Search over pressure for the lattice parameter b of Cu5Au5Sn2 (P2)

Which pressure brings the lattice parameter b of Cu5Au5Sn2 (P2) to 4.7324 Å, within 0.0060 Å? SevenNet-l3i5 calculations in SevenNet are made at several settings to find out. Runs are available only at 0, 2.5, 5, 7.5 and 10 GPa.

The run at 0 GPa comes first and gives 4.8556 Å. It is known that pressure usually shortens the lattice parameters. The value so far being too high, 2.5 GPa was chosen next and gave 4.8149 Å. A linear estimate from the last two results puts the target near 7.6 GPa. The closest setting is 7.5 GPa, which gives 4.7442 Å. The last step went the right way but not far enough, so the next run is at 10 GPa. It gives 4.7146 Å. Between the adjacent settings 7.5 GPa and 10 GPa, the result passes the target of 4.7324 Å. Both values miss the tolerance. The best available is 7.5 GPa, giving 4.7442 Å. Interpolating linearly, the target would be reached at about 8.5 GPa.